Which of 13 crystals of space group Pm-3m has a transverse speed of sound of 1.447 km/s, within 0.100 km/s? To find out, we calculate the transverse speed of sound with PBEsol in VASP 6.6.1, one candidate at a time.

The mean nearest-neighbour distance of every candidate is known from previous calculations. Here they are:

```
candidate	mean nearest-neighbour distance (Å)
NaLi3H4	2.124
CaZn3O4	2.207
K4HI3	3.434
La3PbC	2.798
Lu3TiN4	2.294
BaSr3O4	2.619
Ca3PbS4	2.859
Ca3MgSe4	2.894
KAg3Br4	2.929
Ti3TaC4	2.169
MgZn3O4	2.130
Ca3SnTe4	3.157
Sc3GeSn	2.684
```

Among crystals of space group Pm-3m, a larger mean nearest-neighbour distance has mostly gone together with a lower transverse speed of sound in earlier results. That helps decide which candidate to try.

We start with BaSr3O4, which comes out at 3.112 km/s.

The result is above the target, so we turn to a crystal with a larger mean nearest-neighbour distance, namely Ca3SnTe4 (3.157 Å), which gives 2.203 km/s.

That is too high, so the next pick has a larger mean nearest-neighbour distance: K4HI3, at 3.434 Å. It gives 1.533 km/s.

This is the crystal we were looking for.